The search is for a crystal among 8 crystals of space group R3m that contain nitrogen whose shear modulus is 67.60 GPa within 3.00 GPa. Calculations with PBEsol in the unnamed code are done for one candidate at a time. From earlier calculations, formation energy is available for every candidate and is given in the table below.

```
candidate  formation energy (eV/atom)
YSc2In2N5                      −1.087
In5AsP3N                       −0.045
ZrAlCN                         −0.840
TaMoCN                         −0.549
ZnAlSeN                        −0.603
TiAlCN                         −0.900
Ti2SiN                         −1.349
TiNbN2                         −1.206
```

The choice was guided by a trend seen in earlier results for crystals of space group R3m that contain nitrogen: a higher formation energy mostly comes with a lower shear modulus.

A first calculation for In5AsP3N yields 28.85 GPa. To bring the result up, TaMoCN was tried, having a lower formation energy of −0.549 eV/atom. It gives 65.54 GPa. The result lies within tolerance, so this is the crystal being searched for.